**Going through crystals that contain indium for one with the wanted minimum direct gap**

Task: among 8 crystals that contain indium, find one with a minimum direct gap of 0.691 eV to within 0.010 eV. Candidates are calculated one after another with RPBE+D3 in VASP 6.6.1. Structures come from an earlier relaxation with PBE+D3(BJ). Known mean atomic mass values for the candidates:

```
candidate           mean atomic mass (u)
GaInTeSe (Cm)                      97.78
Ga2In2Se3S (P3m1)                  79.76
In2SeS (R3m)                       85.17
Ga6In2Se5S3 (P3m1)                 71.19
Ga3InSe4 (Cm)                      79.98
InSe (P-6m2)                       96.90
In6TeSe2S3 (Cm)                    89.22
In2Cd2O5 (P-3m1)                   59.38
```

The choice is guided by earlier results for crystals that contain indium, where a higher mean atomic mass mostly came with a smaller minimum direct gap.

In2SeS goes first and gives 0.635 eV.

That falls short. Trying a lower mean atomic mass with Ga3InSe4 (79.98 u) gives 0.689 eV.

This is the crystal we were looking for, found after two runs.